### Finding the biaxial strain in the (001) plane that gives Li2GaRh (F-43m) a chosen strain normal to the plane

What biaxial strain in the (001) plane gives Li2GaRh (F-43m) a strain normal to the plane of 3.46 %, within 0.30 %? PBEsol calculations in GPAW 26.7.0 provide the answer. Calculations are available only at -2.4, -1.2, +1.2 and +2.4 %.

At +2.4 %, the first run gives -2.80 %.

The value so far is too low. Since a crystal that is stretched in a plane usually gets thinner across it, the next setting is -1.2 %, which gives 1.58 %.

A straight line through the last two runs reaches the target at about -2.7 %. The nearest available setting, -2.4 %, gives 3.46 %.

That lies close enough to the target of 3.46 %, and the search stops here.